Finding the thickness of a film with (100) faces that gives CoCu4 (C2/m) a chosen mean nearest-neighbour distance

The question is at which thickness of a film with (100) faces the mean nearest-neighbour distance of CoCu4 (C2/m) reaches 2.458 Å. A tolerance of 0.001 Å is allowed. Calculations with PBEsol in the unnamed plane-wave code answer it. We can run the calculation at 3.6, 7.3, 10.9 and 14.6 Å, and at no other setting.

First run: at 14.6 Å, the value is 2.462 Å. An extreme setting was tried first. The value there is too high. Only one direction is left open. Setting 10.9 Å is run next. It yields 2.458 Å. This is close enough. The search is complete after two runs.